For FeN (zinc blende), the biaxial strain in the (001) plane is varied until the Fermi velocity comes to 3.659 ×10⁵ m/s within 0.004 ×10⁵ m/s. Runs use VASP 6.6.1 with PBE. The available settings are 0, +0.5, +1 and +1.5 %. Runs at other settings are not possible.

At +1.5 %, the first calculation gives 3.557 ×10⁵ m/s.

The first run used an end of the available range and gave a value below the target. Only settings on one side remain, so +0.5 % is run next. It gives 3.647 ×10⁵ m/s.

The direction was right but the step too short. Going further, to 0 %, gives 3.666 ×10⁵ m/s.

The search ends without a match: the results for 0 % and +0.5 %, adjacent settings, lie on either side of 3.659 ×10⁵ m/s, yet both miss the tolerance. 0 % comes closest, giving 3.666 ×10⁵ m/s. Interpolating linearly between them gives about +0.18 %.